We are looking among 16 crystals that contain bismuth for one with a minimum direct gap of 1.20 eV, give or take 0.10 eV. Candidates are calculated one by one with PBE in VASP. We already have the formation energy of every candidate from earlier calculations. The table sums it up.

```
candidate     structure  formation energy (eV/atom)
NaTi2BiO6            R3                      -2.438
Li2Pd4BiAsO8       P4mm                      -1.045
InTlBi2F8            Cm                      -2.188
LaSc2BiO6         I-42m                      -2.859
AlBiO3               R3                      -1.915
LiZrHfBiO6          I-4                      -2.578
NbPb2BiO6          Pmm2                      -1.675
CuBiCl4            R-3m                      -0.597
Ca2Mg4Bi3As          Cm                      -0.628
LiBiI4             Imma                      -0.839
GaBi3O6              R3                      -1.281
TaBi2PO8             Cm                      -1.851
Sn2Pb4Bi2O13       Imm2                      -1.257
Ta2NbBiO10         Amm2                      -2.191
TaCd2BiO6           R-3                      -1.715
Bi2Te2O          P4/nmm                      -0.481
```

Earlier work on crystals that contain bismuth gives a useful rule of thumb: higher formation energy, mostly smaller minimum direct gap. That is what steers the next pick.

The first candidate is LaSc2BiO6, and its minimum direct gap comes out at 2.22 eV. Above target, so on to AlBiO3, where the formation energy is higher (-1.915 eV/atom). It gives 2.69 eV. AlBiO3 moved us further from the target, contrary to the rule of thumb. So formation energy alone does not decide it, and we continue. Since the value is too high, we try Ca2Mg4Bi3As, which has a higher formation energy of -0.628 eV/atom. Result: 0.45 eV. From the last two runs, a linear estimate suggests a formation energy near -1.059 eV/atom. Li2Pd4BiAsO8 is closest among the rest at -1.045 eV/atom, and it comes out at 0.85 eV. A straight line through the last two results puts the target at a formation energy of about -1.410 eV/atom. Of the crystals left, GaBi3O6 comes nearest, at -1.281 eV/atom, and it gives 2.44 eV. A linear estimate from the last two points lands at about -1.097 eV/atom for formation energy. The closest remaining candidate is Sn2Pb4Bi2O13 (-1.257 eV/atom), which gives 1.23 eV. That matches the target of 1.20 eV, and the search ends with this crystal.